The search varies the thickness of a film with (001) faces until the density of states near the Fermi level of WSi2 (I4/mmm) matches 0.54 states/eV per atom within 0.04 states/eV per atom, using PBE in VASP. Only the settings 3.9, 7.8, 11.7 and 15.6 Å are available for this search.

At 7.8 Å, the first calculation gives 0.62 states/eV per atom. The result lies above the target. A second run at 15.6 Å shows the direction and gives 0.39 states/eV per atom. The runs at 7.8 Å and 15.6 Å enclose the target. A run at 11.7 Å, between them, gives 0.52 states/eV per atom. With this result inside the tolerance, the search concludes after three runs.